The question addressed was at which pressure the density of LiI (rock salt) attains 4.28 g/cm³, within 0.03 g/cm³. It was answered by PET-OMat-S calculations performed with UPET 0.3.1. The accessible settings are restricted to 0, 1, 2 and 3 GPa, and no runs are possible at any other value.

At 0 GPa, a value of 4.08 g/cm³ was obtained in the first run. A value that is too low has been obtained up to this point. Since pressure raises the density, the setting 2 GPa is selected next, and the result is 4.44 g/cm³. A straight line through the last two runs reaches the target at about 1.1 GPa. The nearest available setting, 1 GPa, was used next and gave 4.28 g/cm³. This lies within the tolerance, and the search is ended.